To identify which of 12 films that contain silicon has a work function of 5.055 eV, within 0.030 eV, candidates are calculated singly with LDA in GPAW 26.7.0.

Earlier calculations give the following values of mean nearest-neighbour distance for the candidates.

| candidate | crystal structure | film | mean nearest-neighbour distance (Å) |
|---|---|---|---|
| SrScSi2(100) | – | 9 Å, Sc at the surface | 2.70 |
| W3Si4Ge2(001) | C2/m | 13.7 Å | 2.54 |
| HfTiSi3Ge(100) | C2 | 8.6 Å | 2.52 |
| LiZrSiP(100) | P4/nmm | 7.1 Å | 2.43 |
| TiTaSi2Ge2(110) | F222 | 4.2 Å | 2.50 |
| HfTaSi4(100) | Pmma | 7.2 Å | 2.48 |
| SiC(001) | rock salt | 8.1 Å | 2.01 |
| Pt2SiGe(100) | Pmn2_1 | 7.2 Å | 2.39 |
| WSiGe(001) | Cmcm | 6.9 Å | 2.52 |
| Ti2Si2GeC(010) | – | 8 Å, C at the surface | 2.33 |
| TiSi2(001) | Cmcm | 10.6 Å | 2.45 |
| Si2GeC(11-20) | R3m | 5.0 Å | 1.98 |

The choice of candidates follows a trend seen in earlier results for films that contain silicon, where a larger mean nearest-neighbour distance mostly goes with a smaller work function.

The first candidate is W3Si4Ge2(001), with a calculated work function of 4.590 eV.

The result is too low. The next candidate, Ti2Si2GeC(010), has a smaller mean nearest-neighbour distance (2.33 Å) and gives 4.282 eV.

Contrary to expectation, Ti2Si2GeC(010) gave a result further from the target, so the mean nearest-neighbour distance is not the sole determinant. The search proceeds. Since the value falls short of the target, a crystal with a smaller mean nearest-neighbour distance is chosen next. This is Si2GeC(11-20), at 1.98 Å, which gives 5.061 eV.

This matches the target within the tolerance, so this crystal is the one sought.